Control of in-plane stress in GaBS2 (P-6m2) by biaxial strain in the (0001) plane

The task is to find the biaxial strain in the (0001) plane at which GaBS2 (P-6m2) has an in-plane stress of 2.44 GPa, to within 0.60 GPa. Calculations with LDA, run in GPAW, are used for this. Runs can be carried out at -2.4, -1.2, +1.2 and +2.4 %, and at no other setting.

At +2.4 %, the starting point, the result is 5.03 GPa. The value so far is too high. Since more stretching needs more tensile stress, the next setting is -1.2 %, which gives -2.96 GPa. The last two results, joined by a straight line, meet the target at about +1.2 %. At +1.2 %, the available setting closest to this, the result is 2.65 GPa. Since this value is within the tolerance, no further run is needed. In total, the search took three runs.